Searching crystals of space group I-4 for one with a wanted band gap

Finding which of the 11 crystals of space group I-4 has a band gap of 1.427 eV, within 0.200 eV, meant calculating the candidates one after the other, which I did with SCAN in GPAW. For the structures, I took the ones previously relaxed with PBEsol. The mean atomic mass, which did not need calculating, is given for each candidate in the table below.

```
candidate	mean atomic mass (u)
TaZn2BAs4	77.78
AlPO4	20.33
Ga2HgS4	66.90
Al2CuAgSe4	67.66
GaPO4	27.45
ZrSi2GeO8	29.00
Al2HgTe4	109.28
BPO4	17.63
AlIn4SbP4	73.19
Ga2CuAgSe4	78.34
BaSrTiSnO6	48.75
```

Among crystals of space group I-4, a higher mean atomic mass has mostly gone with a smaller band gap in earlier results, which helped decide which candidate to try. To begin with I took BPO4, which gave 8.095 eV. That is too high, so next I took a crystal with a higher mean atomic mass: Ga2CuAgSe4, whose mean atomic mass is 78.34 u. It gave 0.475 eV. On a straight line through the previous two points the target falls at a mean atomic mass of about 70.76 u. Taking the nearest candidate left, AlIn4SbP4 (73.19 u), gave 1.156 eV. This was too low, which called for a lower mean atomic mass. I chose Al2CuAgSe4 at 67.66 u, and the result was 1.407 eV. That makes this crystal the one being looked for, and the search stops here.